Finding a crystal with a set elastic constant C11 among crystals of three elements

Which of 11 crystals of three elements has an elastic constant C11 of 51.56 GPa, to within 5.00 GPa? We calculate the elastic constant C11 with PET-OMAD-S in UPET 0.3.1, one candidate at a time. The volume per atom of each candidate is known from earlier calculations and is listed below.

| candidate | structure | volume per atom (Å³) |
|---|---|---|
| ZrPtGe | half-Heusler | 19.223 |
| CuPdSb2 | P-3m1 | 19.537 |
| LuTlTe2 | R-3m | 31.764 |
| Sr2IN | R-3m | 26.024 |
| SrCu2O2 | I4_1/amd | 14.247 |
| HfGaPd2 | Heusler | 15.928 |
| Zr2CuSe4 | spinel | 22.394 |
| LaAl2N3 | P-3m1 | 11.009 |
| AlGa3P4 | P3m1 | 20.206 |
| AlAgS2 | I-42d | 20.692 |
| Hf2MoN3 | P-3m1 | 10.901 |

For crystals of three elements, earlier results suggest that volume per atom and elastic constant C11 mostly move in opposite directions. A candidate with a larger volume per atom is therefore likely to have a lower elastic constant C11, and we choose accordingly. First we calculate LaAl2N3 and find 222.48 GPa. Too high, then, and so the next candidate should have a larger volume per atom. We take Zr2CuSe4 (22.394 Å³) and find 108.63 GPa. A straight line through the last two results puts the target at a volume per atom of about 28.101 Å³. Among the crystals left, Sr2IN comes nearest, with 26.024 Å³, and it gives 89.78 GPa. This is too high, so we turn to a crystal with a larger volume per atom: LuTlTe2, whose volume per atom is 31.764 Å³. It gives 51.86 GPa. This crystal meets the requirement, which completes the search.